Search among crystals of three elements for a target minimum direct gap

Among 10 crystals of three elements, which one has a minimum direct gap of 3.4 eV, within 0.1 eV? AM05 calculations in ABINIT 10.8.3 are run for one candidate at a time. Before these calculations, all structures had been relaxed with HSE06. Known mean atomic mass for each candidate:

| candidate | structure | mean atomic mass (u) |
|---|---|---|
| SrBi2O6 | P-31m | 67 |
| Ca5TeSe4 | I4/m | 64 |
| InBN2 | R3m | 38 |
| Ba5TeSe4 | I4/m | 113 |
| MgBe2N2 | P-3m1 | 14 |
| W2SO5 | P4mm | 60 |
| GaBN2 | R3m | 27 |
| SrSnO3 | I4/mcm | 51 |
| Na2CO3 | P6_3/mmc | 18 |
| MgBe2As2 | P-3m1 | 38 |

For crystals of three elements, earlier results indicate that the minimum direct gap is mostly smaller where the mean atomic mass is higher. The search uses this to decide which candidate to try.

1. The search starts with Ba5TeSe4. The result is 1.9 eV.
2. Below the target. A lower mean atomic mass is needed, so SrBi2O6 comes next, with 67 u. Its result is 1.7 eV.
3. For SrBi2O6, the value moved the wrong way. The mean atomic mass is not the only factor. The search goes on. To raise the value, we try GaBN2, with a mean atomic mass of 27 u, which is lower. It returns 3.5 eV.

This is the crystal searched for. The search ends.